### Target density of SrNb2PbO6 (P4/mmm) and the corresponding biaxial strain in the (001) plane

A density of 6.82 g/cm³, within 0.02 g/cm³, was sought for SrNb2PbO6 (P4/mmm) by varying the biaxial strain in the (001) plane. All runs were performed with optB88-vdW in SIESTA. Runs are restricted to the settings 0, +1, +2 and +3 %.

The search was begun at +3 %, where 6.78 g/cm³ was obtained. The result up to this point was too low. This, together with the fact that stretching a crystal usually lowers its density, led to +2 % being calculated next, and 6.88 g/cm³ was obtained. No setting was found to meet the target. Results for +2 % and +3 %, which are adjacent among the available settings, enclose 6.82 g/cm³, yet both lie outside the tolerance. Linear interpolation places the target near +2.6 %. The closest result, 6.78 g/cm³, was obtained for +3 %.